### Finding the pressure that gives SrO (rock salt) a chosen change in volume per atom

What pressure gives SrO (rock salt) a change in volume per atom of −3.721 %, within 0.400 %? PBEsol calculations in VASP provide the answer. Calculations are available only at 4, 8, 12 and 16 GPa.

A first run at 8 GPa yields −6.972 %. A second run is needed to find the direction, as the value is too low. At 16 GPa it gives −11.964 %. A straight line through the last two runs reaches the target at about 2.8 GPa. The nearest available setting, 4 GPa, gives −3.824 %. The result is within the tolerance, and no further run is needed.